# Finding the biaxial strain in the (110) plane that gives GeSe2 (I-42d) a target strain normal to the plane

Using r2SCAN in the unnamed plane-wave code, we looked for the biaxial strain in the (110) plane at which the strain normal to the plane of GeSe2 (I-42d) equals 3.06 % to within 0.30 %. The calculations can only be carried out at -3, -1.5, +1.5 and +3 %, so the answer has to come from among these settings.

At +3 %, the first calculation yields -2.74 %. Our current value is too low. Physics points the way here: a crystal that is stretched in a plane usually gets thinner across it. Following that, we moved to -1.5 % and obtained 1.60 %. A straight line through the last two runs reaches the target at about -3.0 %. The nearest available setting is -3 %, and it gives 3.25 %. That is close enough to the target of 3.06 %, and no further runs are needed.

The runs discussed so far are summarised below, from first to last.

\begin{tabular}{lr}
\hline
strain (\%) & normal strain (\%) \\
\hline
3 & -2.74 \\
-1.5 & 1.60 \\
-3 & 3.25 \\
\hline
\end{tabular}